This example shows how to search for the pressure that brings the mean nearest-neighbour distance of CoPtO2 (R-3m) to 1.9008 Å, within 0.0006 Å. Each run is a PBEsol calculation in VASP. Runs are possible at 0, 1.5, 3, 4.5 and 6 GPa, and at no other settings in between or beyond these.

A first run at 0 GPa returns 1.9125 Å.

With the value currently too high, we can use the fact that pressure usually brings the atoms closer together. This points us to 1.5 GPa, which gives 1.9094 Å.

A linear estimate from the last two runs points to about 5.7 GPa. The nearest setting we can use is 6 GPa, and it gives 1.9004 Å.

This is near enough to 1.9008 Å, so we stop after three runs.